# Finding the right strain along [0001] under uniaxial stress for a chosen minimum direct gap in GaAlP2 (P3m1)

The question here is which strain along [0001] under uniaxial stress brings the minimum direct gap of GaAlP2 (P3m1) to 2.492 eV, within 0.008 eV. We answer it with HSE06@PBE calculations in GPAW. The crystal structures were relaxed beforehand with PBEsol, a different method from the one used for these values. Results can be obtained for -2, -1, 0, +1 and +2 % and nothing in between.

To begin with, a run at -2 % gives 2.311 eV. The opening run sat at one end of the range of settings, and its value was too low. With only one direction left to explore, we move to -1 %, which produces 2.387 eV.

A straight line through the last two runs reaches the target at about +0.4 %. The nearest available setting is 0 %, which gives 2.448 eV. The last two runs, joined by a straight line, reach the target at roughly +0.7 %. So the next run is at +1 %, the nearest setting available, giving 2.491 eV. With this result inside the tolerance, the search is complete after four runs.